For Ni2Pt2SiGe3 (Pm), runs with PBEsol in VASP were used to locate the biaxial strain in the (001) plane that gives a strain normal to the plane of 3.74 % ± 0.40 %. The search is restricted to the computed settings, namely -3, -1.5, +1.5 and +3 %.

Starting at −1.5 %, the value obtained is 1.78 %.
As a crystal that is stretched in a plane usually gets thinner across it, and the value obtained so far was too low, the search continued with −3 %. The result was 3.71 %.
The result is close enough to 3.74 %, so no further runs are needed. The search took two runs.